The question here is at which strain along [010] under uniaxial stress the mean nearest-neighbour distance of SiSn2Pb (Pmm2) reaches 2.7037 Å, within 0.0004 Å. We answer it with PET-OMAD-S calculations in UPET 0.3.1. Runs can be done at 0, +0.75, +1.5 and +2.25 %, but not at any setting in between or beyond.

Our starting point is +1.5 %, which gives 2.7066 Å. So far the value is too high. Since stretching a crystal usually moves its atoms apart, the next setting to try is 0 %, which gives 2.7011 Å.

A straight line through the last two runs reaches the target at about +0.71 %. The nearest available setting is +0.75 %, which gives 2.7038 Å. This result is close enough, so no further runs are needed.